## A screen of crystals of four elements by longitudinal speed of sound

Calculations with SevenNet-l3i5, run in SevenNet, are made one candidate at a time to find which of 10 crystals of four elements reaches a longitudinal speed of sound of 6.33 km/s, within 0.10 km/s.

For each candidate, the mean nearest-neighbour distance is already available from earlier calculations.

\begin{tabular}{lr}
\hline
candidate & mean nearest-neighbour distance (Å) \\
\hline
Ga2In2SbAs3 (R3m) & 2.584 \\
VCo2MoSi2 (P-4m2) & 2.371 \\
TaNb2Co7Mo3 (R3m) & 2.484 \\
TiNiMo2Ge8 (Pm) & 2.576 \\
TiMo2SiC4 (P3m1) & 1.951 \\
W3Ge2SnO15 (Cm) & 1.895 \\
Sc2AlGa3N6 (P2/m) & 2.147 \\
In4SbAsP2 (Pmm2) & 2.650 \\
Y2ScInN4 (R-3m) & 2.366 \\
La2SiGeO7 (Cm) & 1.825 \\
\hline
\end{tabular}

For crystals of four elements, earlier results suggest that the mean nearest-neighbour distance and the longitudinal speed of sound tend to move in opposite directions. Candidates with a larger mean nearest-neighbour distance are therefore expected to have a lower longitudinal speed of sound.

First in line is Sc2AlGa3N6, with a calculated value of 7.87 km/s.

Too high. A larger mean nearest-neighbour distance should help, so TaNb2Co7Mo3 (2.484 Å) comes next and yields 5.70 km/s.

A linear estimate based on the last two results points to a mean nearest-neighbour distance of about 2.386 Å, and VCo2MoSi2, the nearest remaining candidate at 2.371 Å, yields 6.31 km/s.

With this result, the search has found its crystal after three runs.